**Matching a chosen effective electron mass within crystals of two elements**

The search covers 11 crystals of two elements, looking for an effective electron mass of 0.602 mₑ give or take 0.020 mₑ. Each candidate is calculated in turn, with LDA in Quantum ESPRESSO. Crystal structures were relaxed with PBEsol before these calculations.

Earlier calculations give the band gap of each candidate, as listed below.

\begin{tabular}{lr}
\hline
candidate & band gap (eV) \\
\hline
PtN2 (Pa-3) & 1.663 \\
GaP (zinc blende) & 1.433 \\
GeO2 (I-42d) & 3.668 \\
Y2O3 (P-3m1) & 4.104 \\
GeO2 (P4\_12\_12) & 3.299 \\
AlP (Pa-3) & 0.989 \\
CdTe (zinc blende) & 0.486 \\
SiC (zinc blende) & 1.318 \\
Si3N4 (I-43d) & 3.918 \\
BeS (zinc blende) & 2.884 \\
CO2 (P4\_12\_12) & 6.461 \\
\hline
\end{tabular}

Among crystals of two elements, a larger band gap has mostly gone with a larger effective electron mass in earlier results. The search uses this as a guide, within crystals of two elements.

1. The search starts with SiC, whose effective electron mass comes out at 0.293 mₑ.
2. Since the value is too low, GeO2 (P4_12_12) is chosen for its larger band gap of 3.299 eV. Its result is 0.442 mₑ.
3. The result falls short. Choosing a larger band gap leads to Y2O3 (4.104 eV), which gives 0.784 mₑ.
4. A straight line through the two latest results meets the target at a band gap of about 3.676 eV. GeO2 (I-42d) (3.668 eV) is the nearest still untried, and it gives 0.486 mₑ.
5. A straight line through the last two results puts the target at a band gap of about 3.838 eV. Of those left, Si3N4 comes nearest (3.918 eV) and gives 0.603 mₑ.

This crystal is the one sought. The search is complete after five runs.